### Finding the share of Pt replaced by Pd that gives PtAs2 (Pa-3) a target lattice parameter a

At which share of Pt replaced by Pd does the lattice parameter a of PtAs2 (Pa-3) come to 6.0201 Å, within 0.0010 Å? Calculations with r2SCAN in GPAW 26.7.0 answer this. At present, the runs are limited to 0, 25, 50, 75 and 100 %.

First, at 0 %: 6.0085 Å.
A first run at the edge of the range gave a value that was too low. Because settings remain on one side only, 50 % is tried next. It gives 6.0181 Å.
The change went the right way and fell short, so the search continues to 75 %, where the result is 6.0232 Å.
The search ends without a match. Results for the neighbouring settings 50 % and 75 % enclose the target of 6.0201 Å, yet both fall outside the tolerance. Of the two, 50 % comes closest, at 6.0181 Å. Linear interpolation places the target at about 60 %.